Target formation energy in crystals that contain molybdenum

We look for a formation energy of -1.877 eV/atom, within 0.080 eV/atom, among 12 crystals that contain molybdenum. Each candidate gets its own PBE calculation in CP2K.

The mean nearest-neighbour distance of every candidate has been calculated before. These values appear in the table.

\begin{tabular}{lr}
\hline
candidate & mean nearest-neighbour distance (Å) \\
\hline
Li4MoO4 (I4/m) & 1.94 \\
Ti2MnMo (P2/m) & 2.57 \\
PtMoSi (half-Heusler) & 2.57 \\
ZrMoCN (P-3m1) & 2.24 \\
WMoO6 (P4/n) & 1.82 \\
TiMoN2 (Imm2) & 2.16 \\
TiMo3 (R-3m) & 2.73 \\
HfMoSi (P3m1) & 2.54 \\
TaRe2Mo (P2/m) & 2.71 \\
WMoS6 (P4mm) & 2.22 \\
TiAl2Mo (P4/mmm) & 2.76 \\
WMo3 (Cmmm) & 2.74 \\
\hline
\end{tabular}

We rely on a trend seen in crystals that contain molybdenum. There, the formation energy is mostly higher when the mean nearest-neighbour distance is larger. The trend applies only to crystals that contain molybdenum.

WMoS6 is calculated first and gives -0.141 eV/atom. This is too high. The next candidate should have a smaller mean nearest-neighbour distance. Li4MoO4, at 1.94 Å, gives -1.882 eV/atom. The result matches the target within the tolerance. The search ends with this crystal after two runs.